A worked example: screening films that contain rubidium by electron affinity

Our goal is a crystal with an electron affinity of 2.272 eV, within 0.060 eV, chosen from 11 films that contain rubidium. The calculations use HSE06@PBE in GPAW 26.7.0, and we run them for one candidate at a time. The atomic positions and cell shapes come from an earlier relaxation with PBEsol. Before we begin, it helps to look at the band gap of each candidate. The values come from earlier calculations and are shown below.

```
candidate,crystal structure,film,band gap (eV)
RbTlTe(010),Pnma,10.2 Å,1.83
RbGeCl3(100),P2_1/m,5.5 Å,4.91
RbHgSe(001),–,"7 Å, Rb at the surface",1.53
Rb2Se3(110),Cmc2_1,18.7 Å,1.60
Rb2K3Bi5S10(11-20),–,"10 Å, Rb at the surface",1.87
Cs2RbI3(110),I4/mmm,3.8 Å,4.72
RbAuO2(100),Cmcm,7.1 Å,2.64
CsRbCl2(10-10),P-3m1,16.0 Å,5.82
RbK5Cl6(010),C2/m,20.0 Å,5.68
RbAuTe(001),Pmma,14.4 Å,1.46
RbCl(110),CsCl type,16.5 Å,5.57
```

Earlier results for films that contain rubidium show that those with a larger band gap mostly have a smaller electron affinity. We can use this to guide our choice among the candidates.

First we take RbK5Cl6(010), for which the electron affinity is 1.185 eV.

Too low, so next comes Rb2K3Bi5S10(11-20) with a smaller band gap of 1.87 eV, giving 2.709 eV.

A straight line through the last two results puts the target at a band gap of about 2.96 eV. Of the candidates left, RbAuO2(100) comes nearest, with 2.64 eV, and it gives 2.261 eV.

This falls within the tolerance, so the search is complete after three runs, and this crystal is our answer.